# Finding the biaxial strain in the (001) plane at which LiLa2TaO6 (P2_1/c) reaches a target density

The density of LiLa2TaO6 (P2_1/c) depends on the biaxial strain in the (001) plane. Using PET-MAD-S 1.6 in UPET 0.3.1, we search for the setting that brings it to 7.205 g/cm³, within 0.020 g/cm³. The setup permits calculations at -2, -1, 0, +1 and +2 %, and no other values can be chosen.

A first calculation is made at -2 %. The result is 7.451 g/cm³. Because the current value is too high and stretching a crystal usually lowers its density, the setting is moved accordingly. The run at 0 % gives 7.296 g/cm³.

According to a straight line through the last two points, the target lies at roughly +1.2 %. At +1 %, the nearest available setting, the value is 7.215 g/cm³. This result lies within the tolerance of the target, and the search ends here.